Adjusting the shear modulus of C (diamond) by share of C replaced by Ge

Using LDA in CP2K, we look for the share of C replaced by Ge at which C (diamond) reaches a shear modulus of 59.9 GPa, allowing a deviation of 2.0 GPa. We cannot choose the setting freely, because runs are possible only at 0, 25, 50, 87.5 and 100 %.

A first calculation at 100 % yields 54.6 GPa. Since the first run, made at the end of the range, gave a value that was too low, every setting that could raise it lies on the same side. We take 87.5 % next and find 60.6 GPa. This agrees with the target within the tolerance, which concludes the search. An interpolation between the runs suggests that the value would be exactly 59.9 GPa at about 89.0 %.